Calculations with PBE+D3 in CP2K are used to determine the biaxial strain in the (001) plane at which AgBiO2 (Pmc2_1) has an in-plane stress of 0.68 GPa, within 0.20 GPa. Runs can be carried out at -2, -1, +1 and +2 %, and at no other settings.

A first calculation is made at -2 % and gives -2.07 GPa.

It is known that more stretching needs more tensile stress. With the current value too low, the search therefore continues at +1 %, where the result is 0.78 GPa. In total two runs were needed, as this result falls within the tolerance.